## Search for a target elastic constant C11 among crystals of space group Pm-3m

Among 10 crystals of space group Pm-3m, the one with an elastic constant C11 of 388 GPa, within 20 GPa, is sought. Candidates are calculated one after another with SevenNet-0, using SevenNet.

Earlier calculations give the following values of mean nearest-neighbour distance for the candidates.

| candidate | mean nearest-neighbour distance (Å) |
|---|---|
| Y3InP4 | 2.84 |
| TiGa3N4 | 2.14 |
| Cr4C3N | 2.05 |
| Ca3GeS | 2.85 |
| ZnSn3Te4 | 3.12 |
| Hf3VC4 | 2.28 |
| MnSn3Te4 | 3.15 |
| Ti3VC4 | 2.15 |
| Zr3VC4 | 2.31 |
| Lu3ZrS4 | 2.67 |

Among crystals of space group Pm-3m, earlier calculations indicate that those with a larger mean nearest-neighbour distance generally have a lower elastic constant C11, and the selection was made on this basis.

For the first candidate, MnSn3Te4, the elastic constant C11 comes out as 86 GPa. Since the result is too low, Lu3ZrS4 is chosen next for its smaller mean nearest-neighbour distance of 2.67 Å. Its calculated value is 220 GPa. A linear estimate based on the two most recent results suggests a mean nearest-neighbour distance near 2.07 Å. Calculated next is Cr4C3N, the nearest remaining at 2.05 Å, giving 379 GPa. Its value lies within the tolerance, and it is thus the crystal sought.